Finding the strain along [100] under uniaxial stress that brings CaHfAl2O6 (Imm2) to a chosen band gap

To find where the band gap of CaHfAl2O6 (Imm2) comes to 4.117 eV, within 0.006 eV, we vary the strain along [100] under uniaxial stress and calculate each setting with PBEsol in GPAW. Only the settings -1.2, 0, +1.2 and +2.4 % are available for calculation.

At 0 %, the calculation returns 4.082 eV. The value falls short, but a single point gives no direction. A second run at -1.2 % yields 4.120 eV. This one is within the tolerance, and the search finishes.